Which of 13 crystals that contain aluminium has a Young's modulus of 343.45 GPa, within 10.00 GPa? We calculate the Young's modulus one candidate at a time with PBEsol in the unnamed plane-wave code. Earlier calculations give the formation energy for every candidate, as the following table shows.

| candidate | structure | formation energy (eV/atom) |
|---|---|---|
| Al3Cu | Cu3Au type | −0.04 |
| TiAlNiIr | P4mm | −0.72 |
| Al5SbAs2P2 | Imm2 | −0.40 |
| Al5InSbAs4P | Cm | −0.34 |
| Al2GaCo3 | P4/mmm | −0.53 |
| Al2Ga4SbN5 | Pm | −0.36 |
| Ti2AlRu | Heusler | −0.44 |
| Al4CuRh5 | P4/mmm | −0.88 |
| NbAl6W | P4/mmm | −0.27 |
| SrAl3Ge3Pb2H3 | R3 | −0.08 |
| Zn2AlAgSe3S | Cm | −0.65 |
| ScAl3C3 | P-6m2 | 0.27 |
| Sc3Al2N5 | C2/m | −1.69 |

We choose candidates using a trend from earlier results for crystals that contain aluminium: where the formation energy is higher, the Young's modulus is mostly lower. For ScAl3C3, the first candidate, we get 61.55 GPa. The value falls short, and Al4CuRh5 (formation energy −0.88 eV/atom, which is lower) comes next, giving 276.18 GPa. This is too low, so we move to a crystal with a lower formation energy: Sc3Al2N5, with −1.69 eV/atom. It gives 386.03 GPa. No untried candidate lies in the range the search now points to. The results and the search rule call for a formation energy between −1.69 eV/atom and −0.88 eV/atom. The closest we get is 386.03 GPa, for Sc3Al2N5, so the search ends without a match.